### Searching films with (110) faces for a chosen electron affinity

Among 15 films with (110) faces, one was sought with an electron affinity of 3.74 eV, within 0.10 eV. The PBEsol calculations, run in GPAW 26.7.0, took one candidate at a time. For each candidate, the band gap was known from previous calculations. These values are collected in the following table.

| candidate | crystal structure | film | band gap (eV) |
|---|---|---|---|
| LiH(110) | rock salt | 14.1 Å | 2.776 |
| LiI(110) | rock salt | 8.4 Å | 3.718 |
| CsCl(110) | rock salt | 7.3 Å | 4.008 |
| Ta2O5(110) | Cmmm | 11.0 Å | 2.332 |
| LaSO(110) | Cmce | 10.7 Å | 1.712 |
| Zn5Se3O2(110) | – | 10 Å, O at the surface | 0.420 |
| Zn2CdS3(110) | Cmc2_1 | 17.5 Å | 1.960 |
| TaBO4(110) | I4_1/amd | 6.6 Å | 3.320 |
| AlInP2(110) | I-42d | 6.0 Å | 0.682 |
| Cs2SiF6(110) | Fm-3m | 12.5 Å | 6.558 |
| Ge(110) | Ia-3 | 7.4 Å, H-capped | 0.585 |
| CsBr(110) | CsCl type | 15.0 Å | 3.968 |
| Cs2RbI3(110) | I4/mmm | 11.3 Å | 3.913 |
| PbSnS2(110) | P4/mmm | 5.9 Å | 1.288 |
| ZnS(110) | zinc blende | 3.8 Å | 2.823 |

Previous calculations on films with (110) faces had shown a tendency for the electron affinity to be smaller when the band gap was larger. That tendency guided which candidate came next.

Zn5Se3O2(110) was calculated first. Its electron affinity came to 4.88 eV. Too high, and the search moved to a larger band gap, choosing LaSO(110) (1.712 eV), which gave 1.83 eV. According to a linear estimate, the target corresponded to a band gap of about 0.903 eV. The best match left was AlInP2(110), at 0.682 eV, giving 4.86 eV. A straight line through the last two results put the target at a band gap of about 1.063 eV. Of the remaining candidates, PbSnS2(110) came nearest, with 1.288 eV, and it gave 3.02 eV. That was where the search stopped. Both the earlier results and the guiding rule pointed to a band gap between 0.682 eV and 1.288 eV, but none of the remaining candidates sat in that window. PbSnS2(110) had come closest, at 3.02 eV.